Calculations with r2SCAN in VASP are used to find at which biaxial strain in its plane the electron affinity of CaCl2 (single layer) comes to 2.15 eV, within 0.01 eV. The available settings are -1.2, 0, +1.2 and +2.4 %. No other settings can be run.

First run: −1.2 %, giving 2.24 eV. The first run used a setting at one end of the range. Its result was too high. Only settings on one side remain, so the next run uses 0 %. It gives 2.15 eV. This lies within the tolerance. The search stops here, after two runs.